We are looking for a maximum zone-centre phonon frequency without LO shift of 723 cm⁻¹, within 20 cm⁻¹, among 16 crystals that contain boron. The maximum zone-centre phonon frequency without LO shift is calculated for one crystal at a time, with PBEsol in SIESTA. Earlier calculations give the mean nearest-neighbour distance for each candidate, as listed here.

```
candidate  structure  mean nearest-neighbour distance (Å)
GaB2P3         I-4m2                               2.0624
TaGe2B          P3m1                               2.3054
BN          wurtzite                               1.5656
AlBSb2          P3m1                               2.3968
ZrB2          P6/mmm                               2.0604
In2BSb3        I-4m2                               2.6036
MoB             Cmcm                               2.0809
LiBS2            R3m                               1.9769
LiBSe2           R3m                               2.1146
TaB2          P6/mmm                               1.9992
TiB2          P6/mmm                               1.9547
YB2           P6/mmm                               2.1590
B2SbN           P3m1                               1.7907
InBSbAs         Pmm2                               2.2943
Ti2GaB      P6_3/mmc                               2.3439
RhB        NiAs type                               2.1253
```

Among crystals that contain boron, a larger mean nearest-neighbour distance has mostly gone with a lower maximum zone-centre phonon frequency without LO shift in earlier results, which tells us where to look. First up is LiBS2, with a result of 944 cm⁻¹. That's above the target. Next is InBSbAs, whose mean nearest-neighbour distance is larger at 2.2943 Å, and it gives 619 cm⁻¹. From the last two results, a straight line points to a mean nearest-neighbour distance of about 2.1927 Å. Among those left, YB2 is closest with 2.1590 Å. The calculation gives 644 cm⁻¹. This is too low, so a crystal with a smaller mean nearest-neighbour distance is chosen next: GaB2P3, with a mean nearest-neighbour distance of 2.0624 Å. It gives 732 cm⁻¹. So this crystal is the one we were looking for.